For KCl (CsCl type), the aim is a minimum direct gap of 4.207 eV, within 0.006 eV, and the quantity to be varied is the thickness of a film with (110) faces. The calculations were carried out at the PBE level in FLEUR. Calculations are, however, available only at 8.1, 10.8, 13.6 and 16.3 Å, so the answer must be drawn from these settings alone.

The first run, at 10.8 Å, gives 4.282 eV. The result lies above the target, but one run cannot indicate the direction to move. A second run at 13.6 Å gives 4.304 eV. The last step went the wrong way, so the next run is at 8.1 Å, on the other side. It gives 4.203 eV. With the target met to within the tolerance, nothing further is required.

A complete record of the runs, in the order made, is given in the table below.

```
thickness (Å)  minimum direct gap (eV)
10.8                             4.282
13.6                             4.304
8.1                              4.203
```